For Pt2SnTe6 (P-3m1), the density is to be brought to 9.079 g/cm³, within 0.005 g/cm³, by choice of strain along [0001] under uniaxial stress. Each run is a calculation with PBE+D3(BJ) in VASP 6.6.1. Runs can be carried out at -2.4, -1.6, -0.8 and 0 % and at no other setting.

A first calculation at −2.4 % returns 9.145 g/cm³.

The current result is too high. It is known that stretching a crystal usually lowers its density. The search therefore moves to −1.6 %, which yields 9.112 g/cm³.

A line through the last two points meets the target at about −0.80 %. The run at −0.8 %, the nearest setting, yields 9.079 g/cm³.

The result lies within the tolerance, and the search stops here, after three runs.